Target: a band gap of 1.87 eV for GaN (P4_2/mnm), within 0.10 eV. Setting: share of Ga replaced by Al. Method: PBEsol in FLEUR. The structures used here had been relaxed beforehand with a different method, HSE06. Runs can be done only at 0, 25, 50, 75 and 100 %, and at no other settings.

The search opens with a run at 50 %. The result is 2.86 eV.

Since the result is above the target and one run cannot show the way, the next run is at 100 %. It comes out at 3.82 eV.

Since the last step made things worse, we switch to 25 %, on the opposite side. The result is 2.25 eV.

By a linear estimate from the last two points, the target sits at about 7 %. The run at 0 %, the closest available, gives 1.90 eV.

That falls within tolerance, which finishes the search in four runs.